# Selecting from crystals that contain sulfur by effective electron mass

Which of 9 crystals that contain sulfur has an effective electron mass of 0.417 mₑ, within 0.020 mₑ? The effective electron mass is calculated for one candidate at a time with PBEsol in VASP 6.6.1.

The table below lists the minimum direct gap of each candidate, taken from earlier calculations.

| candidate | minimum direct gap (eV) |
|---|---|
| AlInS3 (R-3c) | 1.25 |
| AlCdPS (R3m) | 1.79 |
| ZnH4SN2 (P2_1) | 3.09 |
| MgZn5S6 (Pmm2) | 2.21 |
| PbPS3 (P2_1/c) | 2.27 |
| Al2CS (I-42d) | 1.56 |
| ZnCd5S6 (R3) | 1.19 |
| MgCu2SnS4 (I-4) | 0.34 |
| Ag2HgSiTe3S (Cm) | 0.31 |

For crystals that contain sulfur, earlier results point to a trend: a larger minimum direct gap mostly comes with a larger effective electron mass. The choice of candidates follows it.

Starting with MgZn5S6, the calculation gives 0.182 mₑ. Too low. Moving to a larger minimum direct gap, the next choice is ZnH4SN2 (3.09 eV), which yields 0.636 mₑ. Too high. Moving to a smaller minimum direct gap, the next choice is PbPS3 (2.27 eV), which yields 0.553 mₑ. After three runs, the search ends without a match. The results and the guiding rule place the minimum direct gap of the wanted crystal between 2.21 eV and 2.27 eV, but no candidate not yet tried lies in that interval. Closest result: PbPS3, with 0.553 mₑ.